Here the share of Zr replaced by Sc serves as the setting to be tuned. The goal is a linear thermal expansion coefficient at 300 K of 6.17 ×10⁻⁶/K for ZrN (rock salt), within 0.03 ×10⁻⁶/K, as calculated with PBEsol in VASP 6.6.1. Each calculation must use one of the settings 0, 25, 50, 75 and 100 %. Settings outside this list are not available.

A first calculation is made at 50 %. It yields 6.32 ×10⁻⁶/K. Since the value is too high and one run gives no direction, the next run is at 75 %. It yields 6.74 ×10⁻⁶/K.

The search must go the other way. The run at 0 % gives 6.10 ×10⁻⁶/K. The target falls between the values obtained at 0 % and 50 %. A run at 25 %, which lies in between, gives 6.18 ×10⁻⁶/K. The target was 6.17 ×10⁻⁶/K, and this result lies within the tolerance. The search therefore ends.

The complete set of runs is given below in the order of execution.

| share replaced (%) | linear thermal expansion at 300 K (×10⁻⁶/K) |
|---|---|
| 50 | 6.32 |
| 75 | 6.74 |
| 0 | 6.10 |
| 25 | 6.18 |